We want the mean nearest-neighbour distance of TaNb3N4 (P-6m2) to be 2.2139 Å, give or take 0.0010 Å. The setting we change is the strain along [0001] under uniaxial stress. Each run is a PBEsol calculation in VASP 6.6.1. The calculations can be done at -1.5, -0.75, 0, +0.75 and +1.5 %. No other settings are available.

We start at 0 %. The result is 2.2079 Å. The last value was too low. Since stretching a crystal usually moves its atoms apart, the right move is toward +1.5 %. The result there is 2.2186 Å.

From the last two runs, a linear estimate puts the target at about +0.84 %. We take +0.75 %, the closest available. It gives 2.2132 Å. That falls within the tolerance. We are done after three runs.